From a set of 12 crystals that contain caesium, a crystal with a minimum direct gap of 6.1 eV is sought, with a tolerance of 0.2 eV. The minimum direct gap is computed for one candidate at a time using revTPSS in VASP 6.6.1. The geometries were taken from an earlier relaxation carried out with r2SCAN.

For all candidates, the mean atomic mass is available in advance. The values are as follows.

| candidate | structure | mean atomic mass (u) |
|---|---|---|
| Cs2SnPbBr6 | Fm-3m | 107.1 |
| CsCa4AsO3 | P-6m2 | 46.2 |
| CsAgCl2 | Cmcm | 77.9 |
| CsMnI3 | P6_3/mmc | 113.7 |
| CsSb | P2_1/c | 127.3 |
| Cs2SnCl6 | Fm-3m | 66.4 |
| CsCdBr3 | P6_3/mmc | 97.0 |
| CsCSN | Pnma | 47.7 |
| Cs2PbF6 | Fm-3m | 65.2 |
| CsClO4 | F-43m | 38.7 |
| Cs6Br4O | R-3c | 103.0 |
| CsSb | P2_12_12_1 | 127.3 |

In earlier results for crystals that contain caesium, those with a higher mean atomic mass have mostly shown a smaller minimum direct gap. The search makes use of this relation when selecting candidates.

Starting with CsCdBr3, the result obtained is 3.2 eV.

Being below the target, this result points to a crystal with a lower mean atomic mass. CsClO4, whose mean atomic mass is 38.7 u, gives 6.1 eV.

This crystal is therefore the one sought, and the search ends after two runs.